This record asks which of 11 crystals that contain gallium has a formation energy of −2.3311 eV/atom, to within 0.0900 eV/atom. The formation energy is calculated for one candidate at a time with r2SCAN in the unnamed plane-wave code. Previous calculations supply the mean nearest-neighbour distance of each candidate, shown in the table that follows.

```
candidate            mean nearest-neighbour distance (Å)
YScGaN3 (C2/c)                                    2.1752
ScGa2 (cubic Laves)                               2.7850
Ga3In2Sb5 (I-4m2)                                 2.7048
MgGa2SiN4 (I-42m)                                 1.8412
LuGaO3 (R-3c)                                     1.9997
Ga2AsN (Cm)                                       2.0881
GaGe (I-4m2)                                      2.6534
Sc3Ga2N5 (I4/mmm)                                 2.1598
GaPO4 (P3_121)                                    1.5816
Ga2Cu2Te3S (C2)                                   2.4128
NbGaO4 (C2/m)                                     1.8830
```

The choice was guided by earlier results for crystals that contain gallium: where the mean nearest-neighbour distance is larger, the formation energy is mostly higher as well.

1. The first candidate is Ga2Cu2Te3S, with a formation energy of −0.4119 eV/atom.
2. The value is above the target, so GaPO4 is chosen for its smaller mean nearest-neighbour distance of 1.5816 Å. Its result is −2.3130 eV/atom.

The result lies within the tolerance, which makes this the crystal being looked for.